For Si11Sn (P-4m2), the aim was to find the biaxial strain in the (001) plane at which the density reaches 2.755 g/cm³, to within 0.004 g/cm³. The calculations were made with PET-OMat-S in UPET. Please keep in mind that the runs are restricted to 0, +1, +2 and +3 %.

I began at +3 %, which gave 2.664 g/cm³. With the result too low, I relied on the fact that stretching a crystal usually lowers its density. That points towards +2 %, which gave 2.691 g/cm³. The last two runs, joined by a straight line, suggest about -0.4 %. At 0 %, the nearest setting available, the result was 2.753 g/cm³. With this result the target is met within the tolerance, after three runs.